The question here is at which strain along [0001] under uniaxial stress the minimum direct gap of GaIn2P3 (P3m1) reaches 0.551 eV, within 0.005 eV, and we answer it with PBEsol calculations in the unnamed plane-wave code. The calculations can only be carried out at -0.75, 0, +0.75 and +1.5 %, so the answer has to come from among these settings.

A first run at -0.75 % comes out at 0.560 eV. The first run used the setting at the very end of the range, and its result came out too high. That leaves only the settings on one side of it, so the next run used +0.75 %, which gave 0.505 eV. Since the results at -0.75 % and +0.75 % bracket the target, we try 0 %, which lies between them, and get 0.535 eV. The target of 0.551 eV lies between the results for -0.75 % and 0 %, two neighbouring settings, and neither is close enough to count. The search therefore ends with -0.75 % as the closest setting, at 0.560 eV. Linear interpolation between the two results suggests the target would be reached at about -0.48 %.